A scan over the share of In replaced by Ga to reach a wanted volume per atom for InAs (zinc blende)

We want to find the share of In replaced by Ga that brings the volume per atom of InAs (zinc blende) to 23.08 Å³, give or take 0.30 Å³, using PBEsol in GPAW 26.7.0. Runs can be done at 0, 25, 50, 75 and 100 %, but not at any setting in between or beyond.

The search begins at 50 %, with a result of 25.50 Å³. We are above the target, and with only one run we cannot say which way to go. Trying 25 % gives 26.77 Å³. Drawing a straight line through the last two points puts the target near 98 %, so we run at 100 %, the closest setting available, and get 23.02 Å³. This result is close enough, so no further runs are needed.